We look for the biaxial strain in the (0001) plane that brings the mean nearest-neighbour distance of Co10NiCu (P3m1) to 2.4629 Å, within 0.0005 Å, using PBE calculations in GPAW. Runs are possible only at the following settings: -1.6, -0.8, 0, +0.8 and +1.6 %.

Starting at 0 %, the result is 2.4650 Å.

The result so far is too high. As stretching a crystal usually moves its atoms apart, the search moves to −0.8 %, which yields 2.4631 Å.

At −0.8 % the value is 2.4631 Å, which meets the target of 2.4629 Å. The search took two runs.